### Searching crystals of space group I4/mmm for a crystal with a given minimum direct gap

Target: a minimum direct gap of 1.0 eV, within 0.1 eV, among 11 crystals of space group I4/mmm. Each candidate is calculated with LAK in VASP, one after the other. These calculations start from structures relaxed with another method, r2SCAN. Each candidate's mean atomic mass is available in advance and appears in the table below.

| candidate | mean atomic mass (u) |
|---|---|
| MgC2 | 16.1 |
| Ba3PdO4 | 72.8 |
| ZnSn4Se5 | 93.5 |
| BaC2 | 53.8 |
| Ti2Pb3O7 | 69.1 |
| CaC2 | 21.4 |
| Sr3Ga2O6 | 45.3 |
| SrLi2Ta2O7 | 47.9 |
| Sc3InN4 | 38.2 |
| ZnSn4S5 | 70.1 |
| SrC2 | 37.2 |

Earlier results for crystals of space group I4/mmm show that those with a higher mean atomic mass mostly have a smaller minimum direct gap. The search uses this to choose the next candidate.

1. For CaC2, the first candidate, the result is 2.9 eV.
2. The result lies above the target. Next is Ti2Pb3O7, whose mean atomic mass of 69.1 u is higher, and the calculation gives 2.4 eV.
3. Too high. The next candidate, ZnSn4Se5, has a higher mean atomic mass of 93.5 u and gives 0.9 eV.

This crystal is the one that was looked for, and the search ends after three runs.